Si2N2O (Cmc2_1): the share of Si replaced by Ge that gives the wanted lattice parameter c

The aim is a lattice parameter c of 5.0472 Å for Si2N2O (Cmc2_1), within 0.0100 Å. The share of Si replaced by Ge required is searched for with r2SCAN in the unnamed code. Calculations are available for 0, 25, 50, 75 and 100 % only.

The search is started at 0 %, which gives 4.8560 Å. Since the value at the extreme setting was already too low, the search is limited to the settings on one side. 50 % is tried next and gives 4.9800 Å. Linear estimation from the last two results gives about 77 %. At 75 %, the nearest setting available, 5.0518 Å is obtained. This is within the tolerance, and the search is ended.